# Selection from crystals of space group P6_3/mmc by minimum direct gap

The minimum direct gap is calculated with LDA in VASP 6.6.1 for one candidate at a time, until one of 14 crystals of space group P6_3/mmc gives 0.4 eV within 0.1 eV.

The table below lists the volume per atom of every candidate, as obtained in earlier calculations.

```json
[
  {"candidate": "NaNbSe2", "volume per atom (Å³)": 19.4},
  {"candidate": "Si", "volume per atom (Å³)": 19.8},
  {"candidate": "LiNbO2", "volume per atom (Å³)": 9.1},
  {"candidate": "LiO", "volume per atom (Å³)": 7.5},
  {"candidate": "InCuO2", "volume per atom (Å³)": 13.3},
  {"candidate": "ScInO3", "volume per atom (Å³)": 12.4},
  {"candidate": "NaNbS2", "volume per atom (Å³)": 17.0},
  {"candidate": "K3P", "volume per atom (Å³)": 32.1},
  {"candidate": "MgO", "volume per atom (Å³)": 10.7},
  {"candidate": "NaNbO2", "volume per atom (Å³)": 10.7},
  {"candidate": "AlInS3", "volume per atom (Å³)": 20.0},
  {"candidate": "NaTaO2", "volume per atom (Å³)": 10.5},
  {"candidate": "MoSe2", "volume per atom (Å³)": 19.5},
  {"candidate": "Zn2AlInO5", "volume per atom (Å³)": 11.1}
]
```

The choice is guided by a trend seen in earlier results for crystals of space group P6_3/mmc: as the volume per atom rises, the minimum direct gap mostly falls.

A minimum direct gap of 1.5 eV is obtained for MoSe2, the first candidate.

This is too high, so a crystal with a larger volume per atom is taken next: K3P, with 32.1 Å³. It gives 0.4 eV.

The search among the crystals ends here, since this one fulfils the condition.